Which of 12 crystals that contain germanium has a longitudinal speed of sound of 5.224 km/s, within 0.200 km/s? The longitudinal speed of sound is calculated for one candidate at a time with PBEsol in GPAW. The table below lists the mean nearest-neighbour distance of each candidate, taken from previous calculations.

| candidate | mean nearest-neighbour distance (Å) |
|---|---|
| CsNaGeF6 (F-43m) | 2.03 |
| GeC3 (P-4m2) | 1.72 |
| Zn2Ge (antifluorite) | 2.57 |
| Ge4TeS3 (Pm-3m) | 2.75 |
| MgGeSbAs (I2_12_12_1) | 2.55 |
| SiGe3 (P-4m2) | 2.42 |
| GeO2 (C2/m) | 1.90 |
| Ge3C (P-6m2) | 2.11 |
| Ga4Ge2SeS (I-4) | 2.44 |
| PdPt5Ge3 (Amm2) | 2.50 |
| Ba3Ge2 (P4_32_12) | 3.06 |
| Mo3Ge (Pm-3n) | 2.53 |

In earlier results for crystals that contain germanium, the mean nearest-neighbour distance and the longitudinal speed of sound mostly move in opposite directions, so that a larger mean nearest-neighbour distance tends to accompany a lower longitudinal speed of sound. This informs the choice of candidate.

Calculation begins with Mo3Ge, which gives 6.506 km/s. The result is too high, so a crystal with a larger mean nearest-neighbour distance is taken next: Ge4TeS3, with a mean nearest-neighbour distance of 2.75 Å. It gives 5.109 km/s. This crystal therefore meets the requirement, and the search concludes after two runs.